The task is to find the biaxial strain in the (0001) plane that brings the volume per atom of Sb2S3 (R-3m) to 23.32 Å³. A deviation of up to 0.05 Å³ is accepted. We use PET-OMat-S+D3(BJ) in UPET. Only the settings -2.4, -1.2, 0, +1.2 and +2.4 % are available for runs.

The first run, at 0 %, gives 23.86 Å³. The value so far is too high. It is known that stretching a crystal usually gives it more volume. The next run therefore used -1.2 % and gave 23.60 Å³. The last two runs suggest, on a straight line, about -2.5 %. So the next run is at -2.4 %, the nearest setting. It gives 23.35 Å³. This matches the target within the tolerance, so the search ends after three runs.